**Finding the pressure that gives GaInSbP (P3m1) a chosen band gap**

At which pressure does the band gap of GaInSbP (P3m1) reach 0.27 eV, within 0.01 eV? This section answers the question with SCAN calculations in VASP 6.6.1. The structures used here come from an earlier relaxation with PBEsol, not with the method of the present calculations. You may choose only among 0, 1.5, 3 and 6 GPa, since no other settings can be run.

As a starting point, we take 3 GPa. The result is 0.35 eV. This is too high, and a single run does not show which way to go. So a second run is made at 6 GPa. It gives 0.46 eV. From the last two runs, a linear estimate gives about 0.8 GPa. The run at 1.5 GPa, the nearest setting available, yields 0.27 eV. With this result close enough to 0.27 eV, the search ends after three runs.